# Finding the biaxial strain in the (100) plane that gives AlSb (Pmmn) a target volume per atom

You vary the biaxial strain in the (100) plane for AlSb (Pmmn) until its volume per atom comes to 24.15 Å³ within 0.04 Å³. The calculations run in VASP with PBE. Only the settings -1.6, -0.8, 0, +0.8 and +1.6 % are available for runs.

The first run, at 0 %, gives 23.80 Å³.

The current value is too low. From physics we know that stretching a crystal usually gives it more volume, so +1.6 % is the sensible next choice. It yields 24.15 Å³. The value is within the tolerance, and the search ends after two runs.